# Searching crystals of space group Pmn2_1 for a target density of states near the Fermi level

Goal of this workflow: among 13 crystals of space group Pmn2_1, find one whose density of states near the Fermi level is within 0.02 states/eV per atom of 0.75 states/eV per atom. The candidates are calculated one at a time in FLEUR at the LDA (VWN) level. Structure relaxation was done in an earlier step, using PBEsol. The table below lists the mean atomic mass of each candidate, which is already known.

```
candidate  mean atomic mass (u)
Mn2GeB                       48
CoPdGe2                      78
Mn2GaB                       48
ScTaAl2                      70
HfNiSi2                      73
WMoC                         97
CoPtSi2                      78
TiPtSi2                      75
VWC                          82
NiPdGe2                      78
NiPtSi2                      77
PtIrSi2                     111
VNiAs2                       65
```

Among crystals of space group Pmn2_1, a higher mean atomic mass has mostly gone with a lower density of states near the Fermi level in earlier results, and the search uses this to choose candidates. For TiPtSi2, the first candidate, we get 0.36 states/eV per atom. That is too low, so we move to a crystal with a lower mean atomic mass: Mn2GaB, at 48 u. It gives 0.76 states/eV per atom. The result of 0.76 states/eV per atom for Mn2GaB is within tolerance, and the search ends here after two runs.